At what pressure does the effective hole mass of SrLi2SnS4 (I-42m) reach 0.790 mₑ, within 0.004 mₑ? Calculations with r2SCAN in the unnamed code answer this question. Calculations can be run only at the settings 0, 1, 2 and 3 GPa.

The first run, at 0 GPa, gives 0.875 mₑ. The opening run sat at one end of the range of settings. Its value is too high. This leaves only the settings on one side. The search continues with 1 GPa, which yields 0.842 mₑ. By a linear estimate, the target lies at about 2.6 GPa. The closest setting we can use is 3 GPa, which gives 0.792 mₑ. This meets the target of 0.790 mₑ within the tolerance. The search stops after three runs.